My target is a lattice parameter b of 3.844 Å for Zr2SiGe (P2_1/m), with a tolerance of 0.001 Å. I vary the share of Zr replaced by Nb and calculate each setting with PBE in GPAW. For this question I am limited to the settings 0, 6.25, 12.5 and 25 %, and I cannot place runs between them.

At 0 % I get 3.858 Å. Since the first value, taken at one end of the available settings, was too high, the remaining candidates all lie on a single side. Next comes 12.5 %, and it gives 3.841 Å. The runs at 0 % and 12.5 % lie on either side of the target. At 6.25 %, between the two, I get 3.844 Å. This is within the tolerance, so I stopped the search after three runs.